Among 13 crystals that contain boron, a crystal with a maximum zone-centre phonon frequency without LO shift of 694.1 cm⁻¹ within 30.0 cm⁻¹ is sought. The candidates are calculated one after another with r2SCAN in the unnamed code.

Values of the volume per atom are available from earlier calculations for all candidates and are collected in the table below.

| candidate | volume per atom (Å³) |
|---|---|
| VB (rock salt) | 9.7 |
| Ta2B (CdI2 type) | 14.5 |
| Al3BAsP3 (Pmm2) | 18.7 |
| Ga3B2As5 (R3m) | 19.0 |
| Ga3InBSb5 (R3m) | 27.9 |
| HfVB2 (P4/mmm) | 11.9 |
| In3BAs2P2 (R3m) | 23.5 |
| GaBSb2 (R3m) | 23.3 |
| MgSnB2O6 (R-3) | 9.6 |
| GaBAs2 (R3m) | 18.1 |
| YAg2B2C (I4/mmm) | 13.7 |
| Ga3B2Sb5 (R3m) | 24.4 |
| BSb (zinc blende) | 18.1 |

Among crystals that contain boron, a larger volume per atom has been found in earlier results to go mostly with a lower maximum zone-centre phonon frequency without LO shift, and the selection was guided accordingly. The first crystal examined is YAg2B2C, and its maximum zone-centre phonon frequency without LO shift is 1451.0 cm⁻¹. To lower the result, a crystal with a larger volume per atom is selected: Ga3InBSb5 (27.9 Å³). Its calculation yields 528.9 cm⁻¹. A straight line through the last two results places the target at a volume per atom of about 25.4 Å³. Of the remaining candidates, Ga3B2Sb5 comes nearest (24.4 Å³) and gives 567.3 cm⁻¹. The result lies below the target. Accordingly, In3BAs2P2, whose volume per atom of 23.5 Å³ is smaller, is calculated next and gives 700.4 cm⁻¹. This crystal is therefore the one that was sought, and the search was concluded after four runs.